I looked for a crystal among 9 crystals of space group P2_13 with a minimum optical phonon frequency of 112.8 cm⁻¹ within 3.0 cm⁻¹, calculating one candidate at a time with PET-MAD-S 1.6 in UPET 0.3.1. For each candidate, the bulk modulus is known from previous calculations:

\begin{tabular}{lr}
\hline
candidate & bulk modulus (GPa) \\
\hline
OsPb & 131.72 \\
BaPtSn & 58.98 \\
PdSi & 147.78 \\
CoSi & 212.82 \\
AlRu & 186.16 \\
RuGe & 150.94 \\
BaPtPb & 44.69 \\
PtSbAs & 112.33 \\
NiSi & 163.73 \\
\hline
\end{tabular}

For crystals of space group P2_13, earlier results show a higher minimum optical phonon frequency mostly in those with a higher bulk modulus. The search follows this. PtSbAs comes first. The calculation gives 79.6 cm⁻¹. The value is too low, so a higher bulk modulus is needed. RuGe, at 150.94 GPa, gives 102.1 cm⁻¹. A linear estimate through the last two results puts the bulk modulus at about 169.30 GPa. The nearest remaining crystal, NiSi at 163.73 GPa, gives 113.1 cm⁻¹. This crystal is the one being sought, so the search ends after three runs.